## Crystals of space group R-3m that contain antimony: looking for a given maximum zone-centre phonon frequency without LO shift

Using MACE-MPA-0 in MACE, we calculate the maximum zone-centre phonon frequency without LO shift of candidates from a set of 13 crystals of space group R-3m that contain antimony, one at a time, until one lies within 10.0 cm⁻¹ of 187.6 cm⁻¹.

We start from the bulk modulus of each candidate, which earlier calculations provide. The table shows the values.

| candidate | bulk modulus (GPa) |
|---|---|
| Fe2Co4SiSb | 202 |
| Mg4InSb | 39 |
| InFe2Co4Sb | 181 |
| CaAg4Sb2 | 49 |
| AuSbO2 | 74 |
| Na5AuSb2 | 24 |
| Li4GaIn2Sb | 30 |
| NaSbS2 | 41 |
| MgGa2Sb2 | 40 |
| Cs5AuSb2 | 15 |
| Rb5AuSb2 | 16 |
| In2SbP | 55 |
| PbSb2O6 | 102 |

We can use a trend from earlier results here. For crystals of space group R-3m that contain antimony, those with a higher bulk modulus mostly also have a higher maximum zone-centre phonon frequency without LO shift.

First we calculate Li4GaIn2Sb and get 306.2 cm⁻¹. Too high. We pick Cs5AuSb2, whose bulk modulus is lower at 15 GPa, and obtain 162.2 cm⁻¹. A straight line through the last two results puts the target at a bulk modulus of about 18 GPa. Among the remaining candidates, Rb5AuSb2 comes nearest (16 GPa), and it gives 164.7 cm⁻¹. The value is below the target, so we go to a higher bulk modulus. Na5AuSb2, with 24 GPa, gives 179.6 cm⁻¹. Its value is close enough to 187.6 cm⁻¹, which makes it the crystal we wanted. The search took four runs.